### Setting the density of NbBr2Cl2 (Cm) by varying the pressure

At which pressure does the density of NbBr2Cl2 (Cm) come to 4.36 g/cm³, within 0.04 g/cm³? This is determined with PBE+D3(BJ) in GPAW. No settings other than 0, 1.5, 3 and 6 GPa were considered in the runs.

The search is started at 0 GPa, which gives 4.04 g/cm³. So far the value is too low. 3 GPa is tried next, since pressure raises the density. It gives 4.56 g/cm³. A straight line through the last two runs reaches the target at about 1.8 GPa. The nearest available setting, 1.5 GPa, gives 4.35 g/cm³. This result lies within the tolerance, so no further runs are made.

For reference, the runs are collected below in chronological order.

| pressure (GPa) | density (g/cm³) |
|---|---|
| 0 | 4.04 |
| 3 | 4.56 |
| 1.5 | 4.35 |